Calculations with PBEsol, performed in VASP 6.6.1, are used to determine the strain along [1-100] under uniaxial stress at which the volume per atom of Co (hcp) equals 10.31 Å³ to within 0.01 Å³. Calculations are available only at the following settings: -2.4, -1.6, -0.8 and 0 %.

At -0.8 %, the initial calculation yields 10.28 Å³.

So far the value is too low. It is known that stretching a crystal usually gives it more volume. The search therefore moves to 0 %, and the result is 10.31 Å³. The target of 10.31 Å³ is thereby met within the tolerance, and the search stops here.